The aim is a maximum zone-centre phonon frequency without LO shift of 990.19 cm⁻¹ for Si2N2O (Cmc2_1), within 3.00 cm⁻¹. The biaxial strain in the (001) plane required is searched for with MACE-MPA-0 in MACE. No settings other than 0, +1, +2 and +3 % were considered in the runs.

A first run at 0 % gives 1029.90 cm⁻¹. Since the value at the extreme setting was already too high, the search is limited to the settings on one side. +1 % is tried next and gives 1011.82 cm⁻¹. Linear estimation from the last two results gives about +2.2 %. At +2 %, the nearest setting available, 989.16 cm⁻¹ is obtained. This result lies within the tolerance, so no further runs are made.